Find, among 11 crystals that contain fluorine, one with a formation energy of -2.00 eV/atom within 0.07 eV/atom. Each candidate is calculated in turn with PBE in VASP.

The candidates, with their known mean atomic mass:

| candidate | mean atomic mass (u) |
|---|---|
| LaF3 (Pnma) | 48.98 |
| Cd2AsF (P-6m2) | 79.69 |
| CsTlF3 (cubic perovskite) | 78.86 |
| RbBF4 (P4/mbm) | 28.71 |
| NaMnF4 (P2_1/c) | 25.65 |
| K2MgCrF6 (I4/mmm) | 26.85 |
| Ca2ClF3 (R3m) | 28.77 |
| Li2ClF (P4/mmm) | 17.08 |
| InTlBi2F8 (Cm) | 74.10 |
| Ba2Cd2BiAsF2 (P2_1/m) | 102.67 |
| DyBi2O4F (P4/mmm) | 82.93 |

Earlier results for crystals that contain fluorine show that a higher mean atomic mass mostly goes with a higher formation energy. This guides the choice.

The first candidate is LaF3, with a formation energy of -4.17 eV/atom. Too low, so the next pick has a higher mean atomic mass: Ba2Cd2BiAsF2, 102.67 u, giving -1.77 eV/atom. The result is above the target, so we move to a lower mean atomic mass and take DyBi2O4F, at 82.93 u. Result: -2.11 eV/atom. The results so far and the rule guiding the search place the mean atomic mass of the wanted crystal between 82.93 u and 102.67 u. No untried candidate lies in this range, so the search ends without a match. The closest result was that of DyBi2O4F, at -2.11 eV/atom.